Problem: find one of 11 crystals that contain carbon with a mean nearest-neighbour distance of 1.981 Å, allowing 0.020 Å. Calculations use rev-vdW-DF2 in VASP, one candidate at a time.

The mean atomic mass is already known for each candidate:

| candidate | structure | mean atomic mass (u) |
|---|---|---|
| Si3GeC2 | P6_3mc | 30.2 |
| NbSi3Ge2C2 | P3m1 | 43.3 |
| Zn3CO | R32 | 44.8 |
| HfGeSnC | P3m1 | 95.5 |
| TaSnPbC | R3m | 129.7 |
| Ge2SnC3 | P3m1 | 50.0 |
| SiC | wurtzite | 20.0 |
| Si2GeC | P3m1 | 35.2 |
| InAgB2C2 | P-3m1 | 44.7 |
| Si2GeSnC2 | P3m1 | 45.3 |
| GeSn2C | P3m1 | 80.5 |

Earlier results for crystals that contain carbon show that those with a higher mean atomic mass mostly have a larger mean nearest-neighbour distance. This guides the choice of the next candidate. The first run concerns SiC and gives 1.890 Å. This is too low, so a crystal with a higher mean atomic mass is tried next: Si2GeC, whose mean atomic mass is 35.2 u. It gives 2.049 Å. From the last two results, a linear estimate gives a mean atomic mass of roughly 28.7 u. Among the candidates left, Si3GeC2 is nearest with 30.2 u. The result is 1.980 Å. The result meets the target of 1.981 Å, so this is the crystal that was looked for.